# Finding a chosen ionisation energy in one of the films with (10-10) faces

Goal: find among 10 films with (10-10) faces one with an ionisation energy of 5.925 eV within 0.100 eV. Candidates are calculated one after another using PW91 in GPAW 26.7.0. Geometry relaxation was done separately, using PBEsol.

Table of band gaps, one per candidate, from earlier calculations:

| candidate | crystal structure | film | band gap (eV) |
|---|---|---|---|
| SiO2(10-10) | P3_121 | 10.0 Å | 4.0 |
| Al2Ga3InSb6(10-10) | P31m | 6.6 Å | 0.6 |
| InSb(10-10) | wurtzite | 12.0 Å | 0.6 |
| GaSb(10-10) | wurtzite | 14.9 Å | 0.4 |
| AlIn5N6(10-10) | P31m | 15.6 Å | 0.6 |
| BeO(10-10) | wurtzite | 11.7 Å | 5.7 |
| Ga5InN6(10-10) | P31m | 14.6 Å | 1.6 |
| MgO(10-10) | wurtzite | 14.3 Å | 3.0 |
| LuF3(10-10) | P-3m1 | 16.5 Å | 6.6 |
| NaSrAs(10-10) | P-62m | 20.2 Å | 0.5 |

Guide for this search: among films with (10-10) faces, those with a larger band gap mostly have a higher ionisation energy. This comes from earlier results. Candidate 1 is NaSrAs(10-10). The calculated ionisation energy is 2.793 eV. That is too low. Next comes a crystal with a larger band gap: SiO2(10-10), at 4.0 eV. It gives 8.018 eV. A straight line through the last two results puts the target at a band gap of about 2.6 eV. MgO(10-10) comes nearest among those left, at 3.0 eV. It gives 5.466 eV. No crystal found. Expected band gap: between 3.0 eV and 4.0 eV, going by the results and the rule used to guide the search. No candidate left to try lies in that interval. Best result was MgO(10-10), with 5.466 eV.